The task is to find the strain along [001] under uniaxial stress at which NaLaTi2O6 (P4/mmm) has a volume per atom of 11.65 Å³, within 0.01 Å³. Calculations with PBEsol, run in VASP 6.6.1, provide the answer. The available runs cover -1.5, 0, +1.5 and +3 % and nothing in between.

At 0 %, the first calculation yields 11.56 Å³. The value so far is too low. Since stretching a crystal usually gives it more volume, the next setting to try is +3 %, which gives 11.76 Å³. A linear estimate based on the last two runs lands at about +1.4 %, so the next run uses +1.5 %, the nearest available setting. It gives 11.65 Å³. This lies close enough to the target to end the search.